This search aimed to find the biaxial strain in the (0001) plane that brings the density of HgZnTe2 (R3m) to 6.92 g/cm³, within 0.01 g/cm³. All runs used Stillinger-Weber in LAMMPS. Runs were only possible at -1.2, 0, +1.2 and +2.4 %.

A first run was made at −1.2 % and gave 7.10 g/cm³. Because stretching a crystal usually lowers its density and the last result was too high, the next setting followed directly: 0 %. Its run gave 7.01 g/cm³. A linear estimate from the last two runs gave about +1.2 %. At +1.2 %, the nearest available setting, the result was 6.92 g/cm³. It lay within the tolerance, and the search stopped there.